For MgZn2O3 (P3m1), the task is to find the thickness of a film with (11-20) faces at which the electron affinity equals 4.05 eV to within 0.02 eV. The runs below are PBE calculations done in the unnamed code. You may choose only among 4.9, 6.5, 8.2 and 9.8 Å, since no other settings can be run.

As a starting point, we take 6.5 Å. The result is 3.89 eV. The result lies too low. One point alone does not show the trend, so we add a run at 8.2 Å, which yields 3.96 eV.

That step was in the right direction, but short of the target. A run further on, at 9.8 Å, gives 4.04 eV. This meets the tolerance, and the search finishes.